Among 17 crystals that contain aluminium, one was sought with a mean nearest-neighbour distance of 1.891 Å, within 0.020 Å. The SevenNet-l3i5+D3(BJ) calculations, run in SevenNet, took one candidate at a time.

The mean atomic mass was already known for every candidate, as the table below lists.

```
candidate      structure  mean atomic mass (u)
LaY2AlO6              R3                 43.97
Zn3AlGaO6            R3m                 35.35
La2YAlO6          P4/mmm                 48.97
ScAlO3               R3c                 23.99
AlB6N7              Fmm2                 13.56
LaScAl2O6          P-3m1                 33.38
AlInS3                Cm                 47.60
RbHf2AlSO5          Pmmm                 58.15
Al2GaInN4             P1                 36.82
GaAlAs2               Cm                 61.64
La2LuAlO6             Pm                 57.58
AlGa2N3             P3m1                 34.74
Ca4Al6SO12         I-43m                 23.75
Y2Al3GaIn2O12         R3                 37.51
AlInAsP               Cc                 61.92
Al2Ga2AsP3          Amm2                 45.16
Sc2AlGaO6          P-6m2                 28.26
```

Among crystals that contain aluminium, a higher mean atomic mass had mostly gone together with a larger mean nearest-neighbour distance in earlier results. The search made use of this.

The first candidate was LaScAl2O6, with a mean nearest-neighbour distance of 1.931 Å. That was too high, so the next candidate had a lower mean atomic mass: ScAlO3, with 23.99 u. It gave 1.918 Å. The value was too high, pointing to a lower mean atomic mass. The next candidate, Ca4Al6SO12 with 23.75 u, gave 1.893 Å. That was close enough to 1.891 Å, so this crystal was the one the search had been looking for. It took three runs.